The task is to find the biaxial strain in the (001) plane that brings the density of GaInO3 (C2/m) to 6.254 g/cm³. A deviation of up to 0.020 g/cm³ is accepted. We use PET-OMat-S+D3(BJ) in UPET 0.3.1. The available settings are -3, -1.5, 0, +1.5 and +3 %. No others can be used.

The first run, at 0 %, gives 6.118 g/cm³. The current result is too low. Because stretching a crystal usually lowers its density, the search turned to -1.5 %, which gave 6.246 g/cm³. This is close enough to the target of 6.254 g/cm³. The search stops here.